Calculations with MACE-MPA-0 in MACE 0.3.16 are used to find the pressure at which the lattice parameter a of LuH2 (fluorite) comes to 4.9769 Å, allowing a deviation of 0.0060 Å. Only the settings 0, 2, 4 and 8 GPa are accessible to calculation.

At 0 GPa, the starting point, the result is 5.0091 Å.

The next run uses 2 GPa and gives 4.9768 Å. This setting was chosen because the value so far was too high, and pressure usually shortens the lattice parameters. The deviation from the target is within the tolerance, and the search ends here.